## Finding the biaxial strain in the (0001) plane that gives Al5In2Sb2As5 (R3m) a chosen density

We want the density of Al5In2Sb2As5 (R3m) to come to 4.338 g/cm³, within 0.010 g/cm³, and ask which biaxial strain in the (0001) plane achieves this. The answer comes from PET-OMat-S calculations in UPET 0.3.1. The choice is restricted to -2, -1, 0, +1 and +2 %, since these are the only settings at which a run can be made.

We begin at −2 % and obtain 4.441 g/cm³. So far the value is too high. Physics gives a clear hint here: stretching a crystal usually lowers its density. Following that hint, we move to −1 % and obtain 4.375 g/cm³. By a straight-line estimate from the two latest runs, we need about −0.4 %. The closest setting is 0 %, which gives 4.312 g/cm³. Between −1 % and 0 % the result passes 4.338 g/cm³, but there is no setting in between to try, and neither end lies close enough. We report 0 % as the closest, with 4.312 g/cm³. A linear estimate places the target near −0.4 %.